This entry looks for the biaxial strain in the (0001) plane at which Ti3Ga (P6_3/mmc) has a mean nearest-neighbour distance of 2.806 Å, within 0.003 Å. The runs use PET-OMat-S in UPET 0.3.1. Runs are available only at -1.5, -0.75, 0, +0.75 and +1.5 %.

First run: 2.796 Å at 0 %. A value that is too low calls for a change of setting. It is known that stretching a crystal usually moves its atoms apart. This points to +1.5 %. With +1.5 %, the value is 2.817 Å. The next setting comes from a straight line through the last two runs, which gives about +0.71 %. The nearest available choice is +0.75 %. The run there gives 2.807 Å. +0.75 % gives 2.807 Å, which matches 2.806 Å within the tolerance. The search used three runs.